Finding a target electron affinity among films with (100) faces

Which of 15 films with (100) faces has an electron affinity of 2.1 eV, within 0.1 eV? The electron affinity is calculated for one candidate at a time with PBEsol in VASP. Below is the band gap for every candidate. These values were calculated earlier.

```
candidate             crystal structure                    film  band gap (eV)
Cd5Te4Se(100)                     I-4m2                   6.8 Å            1.3
Mg2Si2SO5(100)                        –  12 Å, S at the surface            2.4
KLaTiO4(100)                     P4/nmm                   3.8 Å            3.6
In2PBr(100)                      Pmn2_1                   8.3 Å            0.5
Mg3Br4F2(100)                    I4/mmm                   7.7 Å            3.9
Na5Br2Cl3(100)                     C2/m                   9.1 Å            4.4
Ca4As2O(100)                     I4/mmm                   9.0 Å            0.8
Al2Ga2In2Sb3As3(100)                  –  8 Å, Sb at the surface            0.3
NaAgO2(100)                        C2/m                   5.6 Å            0.8
BaSrHf2O6(100)                    I-42m                   8.7 Å            3.6
Si2Ge3Sn(100)                     I-4m2         8.1 Å, H-capped            0.8
AlGa2As2P(100)                    I-4m2                   7.9 Å            1.0
Sc2InN3(100)                       C2/m                  14.4 Å            0.3
ZrHfO4(100)                        Pmmn                   8.9 Å            3.1
Si3GeSn2(100)                     I-4m2         6.2 Å, H-capped            1.0
```

Among films with (100) faces, those with a larger band gap mostly have a smaller electron affinity. The search uses this as a guide.

The search starts with AlGa2As2P(100). The result is 4.2 eV.

Too high. Mg3Br4F2(100) is chosen next for its larger band gap of 3.9 eV. The result is 3.5 eV.

Above the target. The search turns to Na5Br2Cl3(100), whose band gap is 4.4 eV, a larger value. Its result is 2.0 eV.

That is close enough to 2.1 eV. This crystal is the one looked for.